## Adjusting the mean nearest-neighbour distance of Al2SbP (R3m) by biaxial strain in the (0001) plane

This section follows a search for the biaxial strain in the (0001) plane at which the mean nearest-neighbour distance of Al2SbP (R3m) equals 2.4364 Å within 0.0010 Å, using PBEsol in Quantum ESPRESSO 7.5. The calculations can only be run at the following settings: -1.2, 0, +1.2 and +2.4 %.

Our first run is at 0 %. It gives 2.4466 Å.

Our current result is too high. We know from physics that stretching a crystal usually moves its atoms apart. This points to −1.2 % as the next setting, and the calculation gives 2.4368 Å. With this value inside the tolerance, the search is complete after two runs.